Our question is simple to state: what biaxial strain in the (001) plane brings the mean nearest-neighbour distance of TiNb3Ru4 (P4/mmm) to 2.718 Å, to within 0.001 Å? Calculations with SevenNet-0 in SevenNet will tell us. Runs are available at -3.6, -2.4, -1.2 and 0 % and at no other settings.

Starting at 0 %, the calculation returns 2.705 Å. The value from the first run, made at the end of the range, is too low. The remaining settings all lie on one side, so -2.4 % comes next. It yields 2.711 Å.

That was a step the right way but too small. Going on to -3.6 % gives 2.718 Å. This is within the tolerance of the target, so the search ends here after three runs.